**A search among crystals of three elements for a prescribed band gap**

The target is a band gap of 3.421 eV, within 0.200 eV, among 17 crystals of three elements. The band gap is obtained for one candidate at a time from PBE+D3(BJ) calculations in VASP 6.6.1. Prior to these calculations, all structures were relaxed with PBE.

The mean atomic mass of each candidate is already known and is listed below.

| candidate | mean atomic mass (u) |
|---|---|
| Zn3Sn2O5 (Imm2) | 51.4 |
| AlCuH4 (Cmmm) | 15.8 |
| SbPO5 (Cc) | 33.2 |
| Mg2ZnAg (Heusler) | 55.5 |
| Sn3PbO8 (Cmmm) | 57.6 |
| MgHgSe2 (R3m) | 95.7 |
| LaAlO3 (I4/mcm) | 42.8 |
| InCuO2 (R-3m) | 52.6 |
| In2AsP (P3m1) | 83.9 |
| In8P3N5 (P3m1) | 67.6 |
| SiCO4 (C222_1) | 17.3 |
| CuAg3I4 (R-3m) | 111.8 |
| K5LiS6 (Amm2) | 32.9 |
| Tl6BiSb5 (P-4m2) | 170.3 |
| CsAuBr3 (I4/mmm) | 113.9 |
| HgZnTe2 (P-4m2) | 130.3 |
| AlNO4 (P3_221) | 17.5 |

The choice is guided by earlier results for crystals of three elements, in which those with a higher mean atomic mass mostly have a smaller band gap.

Starting with Tl6BiSb5, the calculation gives a band gap of 0.000 eV. With the value too low, MgHgSe2 is chosen next for its lower mean atomic mass of 95.7 u. Its result is 0.223 eV. Since the value is too low, a candidate with a lower mean atomic mass follows, namely AlNO4 with 17.5 u. The calculation gives 5.274 eV. A straight line through the last two results puts the target at a mean atomic mass of about 46.2 u. Of those left, LaAlO3 comes nearest (42.8 u), and it gives 3.561 eV. This identifies the crystal sought, after four runs.